Screening elastic constants C12 of crystals that contain magnesium

Which of 10 crystals that contain magnesium has an elastic constant C12 of 20.70 GPa, within 2.00 GPa? Candidates are calculated one at a time with MACE-MPA-0 in MACE.

Previous calculations give these formation energies for the candidates.

```
candidate,formation energy (eV/atom)
Mg3SeO6 (R-3),-2.087
Mg6TeSeO12 (R-3),-2.185
MgGa6Pd (P4/mmm),-0.209
SrMgS2 (P4/mmm),-1.604
CaYMg4 (F-43m),-0.080
Mg3Ni3As4 (P-43m),-0.281
LaMg2Mn (P4/mmm),0.143
CaMgZr2P4 (P4/mmm),-0.986
Mg4CdTe4Se (R-3m),-0.776
LiMg2InS4 (I-42m),-1.189
```

For crystals that contain magnesium, past results show a higher formation energy usually together with a lower elastic constant C12. Candidates are picked accordingly.

Starting with LaMg2Mn, the result is 18.37 GPa.

Below target, so the next pick is MgGa6Pd, whose formation energy, −0.209 eV/atom, is lower. Result: 46.45 GPa.

The two most recent results, joined by a straight line, point to a formation energy of roughly 0.114 eV/atom. CaYMg4, with −0.080 eV/atom, is the nearest remaining candidate, and its calculation gave 21.75 GPa.

Close enough to 20.70 GPa. This crystal is the one, found after three runs.